The goal is a lattice parameter c of 11.78 Å for In4AsP3 (Amm2), with a tolerance of 0.05 Å, and the setting we vary is the share of In replaced by Al. Each run is a MACE-MPA-0 calculation in MACE 0.3.16. Runs exist for 0, 25, 50, 75 and 100 %. Those are the only settings we can pick from.

So first we try 0 %. That gives 12.05 Å.

So the opening run was at the edge of the range, and it gave too high a value. There is no room to go further out, which means every remaining candidate is on one side. We take 50 % next and get 11.55 Å.

A straight line through the last two results hits the target at roughly 27 %. The nearest setting to that is 25 %, which gives 11.77 Å.

Since this is within the tolerance of the target value, there is no need for another run.